## Tuning the volume per atom of NaYbS2 (R-3m) by strain along [0001] under uniaxial stress

To find the strain along [0001] under uniaxial stress that brings the volume per atom of NaYbS2 (R-3m) to 21.85 Å³ (within 0.03 Å³), a series of LAK calculations was run in VASP. Runs are available only at -2, -1, 0, +1 and +2 %.

Run 1 was made at 0 % and gave 21.98 Å³. At this stage the value is too high. Given that stretching a crystal usually gives it more volume, -2 % is the setting to try. It returns 21.68 Å³. From the last two points, a linear estimate places the target at about -0.9 %. The run at -1 %, the closest setting, returns 21.84 Å³. That is within tolerance of the target, so the search stops here.